This search looks for the biaxial strain in the (001) plane at which the density of InAs (zinc blende) hits 5.408 g/cm³ to within 0.006 g/cm³, using PBE as implemented in the unnamed code. Only -2.4, -1.6, -0.8 and 0 % are available as settings for a run.

Starting point: 0 %, which gives 5.322 g/cm³. The current result is too low. It helps to recall that stretching a crystal usually lowers its density. Following that, we moved to -0.8 %, with a result of 5.363 g/cm³. A linear estimate from the last two runs points to about -1.68 %. We run at the closest available setting, -1.6 %, and get 5.406 g/cm³. This is close enough to the target of 5.408 g/cm³, and the search stops after three runs.